The mean nearest-neighbour distance of Si8Ge3Sn (Cm) should reach 2.1427 Å, within 0.0200 Å. The share of Ge replaced by C needed for this is found from PBE calculations in GPAW 26.7.0. Calculations are available only at the following settings: 0, 33.3, 66.7 and 100 %.

The first run, at 0 %, gives 2.4005 Å. Because the first setting lay at the limit of the range and the value came out too high, only one side is left to search. The run at 33.3 % gives 2.2538 Å. Drawing a straight line through the last two results puts the target near 59 %. At 66.7 %, the nearest setting, the value is 2.1402 Å. The target of 2.1427 Å is thus met within the tolerance, and the search stops here.